We search for the biaxial strain in the (0001) plane that brings the Poisson's ratio of Si (P6_3/mmc) to 0.219, allowing 0.002, using PBEsol in Quantum ESPRESSO 7.5. We can run the calculation at 0, +1, +2 and +3 %, but not at any other setting.

We start at 0 % and obtain 0.233.

Run one was made at the edge of the available settings. Its value was too high, which leaves settings on one side only. Setting +2 % comes next and gives 0.206.

A linear estimate from the last two runs puts the target near +1.0 %. We run at +1 %, the closest available setting, and obtain 0.220.

The result is close enough to 0.219, and no further runs are needed.